I looked for a crystal among 10 films with (11-20) faces that contain arsenic with an ionisation energy of 5.018 eV, give or take 0.050 eV. Each candidate was calculated in turn with RPBE in GPAW. I used structures that had already been relaxed with PBEsol.

For each candidate, the band gap from earlier calculations is as follows.

```
candidate            crystal structure                    film  band gap (eV)
AlAs(11-20)                   wurtzite                   8.0 Å          1.755
GaInAsN(11-20)                    P3m1                   5.4 Å          0.253
Al2Ga4SbAsP4(11-20)                  –  8 Å, As at the surface          1.041
Mg2AsCl(11-20)                     R3m                  10.9 Å          0.834
K4ZnAs2(11-20)                    R-3m                  14.2 Å          0.477
Cu2AsBr(11-20)                    P3m1                   7.1 Å          0.263
B2SbAs(11-20)                      R3m                   7.1 Å          0.424
In3AsP2(11-20)                    P3m1                   8.4 Å          1.235
In2SbAs(11-20)                    P3m1                   4.4 Å          1.582
AlGa2AsP2(11-20)                  P3m1                   5.9 Å          0.404
```

Among films with (11-20) faces that contain arsenic, a larger band gap has mostly gone with a higher ionisation energy in earlier results, so I let that guide which candidate to try.

The search starts at GaInAsN(11-20), whose ionisation energy is 4.631 eV. Since the result is below the target, I picked K4ZnAs2(11-20), with a larger band gap of 0.477 eV. Its result is 2.780 eV. K4ZnAs2(11-20) did not follow the rule of thumb and moved away from the target, so band gap alone does not decide it. The search goes on. Since the result is below the target, I picked AlAs(11-20), with a larger band gap of 1.755 eV. Its result is 5.317 eV. Drawing a straight line through the last two results points to a band gap near 1.604 eV. I ran In2SbAs(11-20), with 1.582 eV, and got 5.018 eV. This crystal fits the target within the tolerance, and I stopped the search after four runs.